Search for Ba2N (R-3m): at what pressure is the Drude plasma energy equal to 2.162 eV, within 0.004 eV? Each run is an r2SCAN calculation in the unnamed plane-wave code. Runs are available only at 0, 0.5, 1 and 2 GPa.

At 0 GPa, the first run gives 2.118 eV.
Since the first value was too low and came from an end setting, the search can only move one way. It moves to 1 GPa, which gives 2.163 eV.
That is close enough to 2.162 eV. Search done after two runs.
By interpolation between runs, the setting for exactly 2.162 eV is about 0.978 GPa.